Searching crystals of space group Pmm2 that contain tin for a target maximum zone-centre phonon frequency without LO shift

We want to find, among 12 crystals of space group Pmm2 that contain tin, one with a maximum zone-centre phonon frequency without LO shift of 199 cm⁻¹, give or take 20 cm⁻¹. Candidates are calculated one after another with MACE-MPA-0 in MACE 0.3.16. From previous calculations, the volume per atom of each candidate is as follows.

```
candidate    volume per atom (Å³)
Cu3Pd3Sn2                  15.550
AuSn2BiO6                  14.563
Mg2TiSnO6                  13.802
NbSnPb2O6                  16.112
MgCdSnO3                   17.709
SnPb7                      41.670
Ba3MgSn4O12                14.398
AlAg6Sn                    18.300
ZnSnBiP                    28.625
NaLaSn2O6                  13.620
LiLaSn2O6                  13.620
KLaSn2O6                   13.815
```

For crystals of space group Pmm2 that contain tin, previous results suggest that the maximum zone-centre phonon frequency without LO shift is usually lower when the volume per atom is larger. This steers the search. For AuSn2BiO6, the first candidate, the calculated maximum zone-centre phonon frequency without LO shift is 675 cm⁻¹. The result is too high. Choosing a larger volume per atom, we take AlAg6Sn, whose volume per atom is 18.300 Å³, and get 184 cm⁻¹. That matches the target of 199 cm⁻¹, and the search stops after two runs.